# The Debye temperature across crystals of space group R32 and how to locate a target value

The task is to find, among 11 crystals of space group R32, one whose Debye temperature is 272 K to within 10 K. Each candidate is calculated in turn with MACE-MPA-0 in MACE 0.3.16.

The table below lists the mean nearest-neighbour distance of each candidate, taken from earlier calculations.

```json
[
  {"candidate": "Pd5Sn", "mean nearest-neighbour distance (Å)": 2.821},
  {"candidate": "LiCuRu2O6", "mean nearest-neighbour distance (Å)": 1.912},
  {"candidate": "Ni5Sn", "mean nearest-neighbour distance (Å)": 2.535},
  {"candidate": "Al3InO6", "mean nearest-neighbour distance (Å)": 1.907},
  {"candidate": "LiMgOs2O6", "mean nearest-neighbour distance (Å)": 1.955},
  {"candidate": "ScIn3O6", "mean nearest-neighbour distance (Å)": 2.126},
  {"candidate": "CrCoO3", "mean nearest-neighbour distance (Å)": 1.968},
  {"candidate": "AlIn2BO6", "mean nearest-neighbour distance (Å)": 1.673},
  {"candidate": "AlGaS3", "mean nearest-neighbour distance (Å)": 2.406},
  {"candidate": "YAl2GaO6", "mean nearest-neighbour distance (Å)": 1.915},
  {"candidate": "LuYS3", "mean nearest-neighbour distance (Å)": 2.687}
]
```

We can use what is known about crystals of space group R32. In earlier results, those with a larger mean nearest-neighbour distance mostly had a lower Debye temperature, and we choose the next candidate accordingly.

1. The first candidate is AlIn2BO6, and its Debye temperature comes out as 471 K.
2. Since we are above the target, we move to a larger mean nearest-neighbour distance. The candidate is ScIn3O6 (2.126 Å), and it gives 457 K.
3. The result is above the target, so the next candidate should have a larger mean nearest-neighbour distance. We take Ni5Sn, whose mean nearest-neighbour distance is 2.535 Å, and get 374 K.
4. Too high. We therefore choose Pd5Sn, with a larger mean nearest-neighbour distance of 2.821 Å, and obtain 242 K.
5. A straight line through the last two results puts the target at a mean nearest-neighbour distance of about 2.756 Å. Of the candidates left, LuYS3 comes nearest, with 2.687 Å, and it gives 271 K.

That is within the tolerance, so this crystal is the one we wanted.